Among 12 crystals that contain sodium, the aim was to find one with a formation energy of −0.85 eV/atom within 0.10 eV/atom. The formation energy was calculated for one candidate at a time with PBE in SIESTA. For each candidate, the mean nearest-neighbour distance was already available from earlier calculations and is listed here.

| candidate | structure | mean nearest-neighbour distance (Å) |
|---|---|---|
| NaNbO3 | R3c | 2.0123 |
| NaLiAl2Se4 | P4/mmm | 2.6439 |
| Na7InO4 | Cmmm | 2.3304 |
| NaCuO2 | Cmc2_1 | 1.9858 |
| NaAlSi | P4/nmm | 2.7674 |
| NaAuF4 | I4/mcm | 2.0591 |
| NaSr2CBr | P4mm | 2.7452 |
| Na4VSbAs4 | I222 | 2.6633 |
| NaZn4Bi2 | R-3m | 2.7808 |
| NaBi | P4/mmm | 3.4676 |
| Na2TaNbO6 | R-3 | 2.0869 |
| Na2Sn2O3 | R-3m | 2.3127 |

Earlier results for crystals that contain sodium showed that those with a larger mean nearest-neighbour distance mostly had a higher formation energy. This guided the choice of candidates. For NaZn4Bi2, the first crystal calculated, the result was 0.13 eV/atom. As the last result was too high, the search moved to a smaller mean nearest-neighbour distance and took Na2Sn2O3 (2.3127 Å), giving −1.30 eV/atom. A straight line through the last two results placed the target at a mean nearest-neighbour distance of about 2.4600 Å. Of the remaining candidates, Na7InO4 came closest (2.3304 Å) and gave −1.04 eV/atom. The value was below the target. A crystal with a larger mean nearest-neighbour distance, NaLiAl2Se4 at 2.6439 Å, was calculated next and yielded −0.79 eV/atom. The search was concluded with NaLiAl2Se4, which yielded −0.79 eV/atom after four runs.